**Strain along the line at right angles to a shortest lattice vector under uniaxial stress required for a target band gap in InBiSe3 (single layer)**

For InBiSe3 (single layer), the strain along the line at right angles to a shortest lattice vector under uniaxial stress that gives a band gap of 0.79 eV within 0.01 eV is determined with PBE, using Quantum ESPRESSO 7.5. The available settings are limited to 0, +1.2, +2.4 and +3.6 %.

A first run is made at +3.6 % and gives 0.82 eV.

+2.4 % was chosen next and gave 0.79 eV. It was selected because the first run, made at an extreme setting, gave a value that was too high, which leaves only the settings on one side.

The tolerance is met, and the search is concluded after two runs.